Candidates for a target electron affinity among films with (11-20) faces

Which of 9 films with (11-20) faces has an electron affinity of 4.19 eV within 0.10 eV? Candidates are calculated one at a time with r2SCAN+D3(BJ)-ATM in the unnamed code.

Known band gaps of the candidates, from earlier calculations, are as follows.

```
candidate        crystal structure    film  band gap (eV)
Sc6TeO12(11-20)                R-3   9.2 Å          3.803
ScInN2(11-20)                 P3m1   7.1 Å          1.607
LiTaO3(11-20)                  R3c  10.4 Å          4.015
Ga2SbP(11-20)                  R3m   6.2 Å          0.315
RbBrO3(11-20)                  R3m   6.1 Å          4.937
KSrCO3F(11-20)               P-6m2   7.8 Å          4.227
Sc3AlN4(11-20)                R-3m   6.2 Å          1.494
AlGaInP3(11-20)               P3m1   9.9 Å          1.364
MgZn2O3(11-20)                P3m1   9.8 Å          2.103
```

For films with (11-20) faces, earlier results show that those with a larger band gap mostly have a smaller electron affinity. The next candidate is chosen on this basis. First run: KSrCO3F(11-20), giving 1.46 eV. The result is below the target, so the next candidate has a smaller band gap: Ga2SbP(11-20), at 0.315 eV. It gives 4.80 eV. A straight line through the last two results places the target at a band gap of about 1.029 eV. Of the remaining candidates, AlGaInP3(11-20) is nearest, at 1.364 eV, and gives 4.24 eV. The target of 4.19 eV is met by this crystal, and the search stops here.